# Biaxial strain in the (100) plane as a control on the strain normal to the plane of Hf2TiSiO8 (Cmm2)

I sought the biaxial strain in the (100) plane at which the strain normal to the plane of Hf2TiSiO8 (Cmm2) comes to −0.6 % with a tolerance of 0.1 %, running PET-OMat-S calculations in UPET at several settings. The available data are limited to the settings -2, -1, +1 and +2 %.

A first calculation at +1 % yields −0.3 %. The search has so far produced a value that is too high. As a crystal that is stretched in a plane usually gets thinner across it, the setting to try next is +2 %. Its result is −0.6 %. This lies within the tolerance of the target, so I end the search here, after two runs.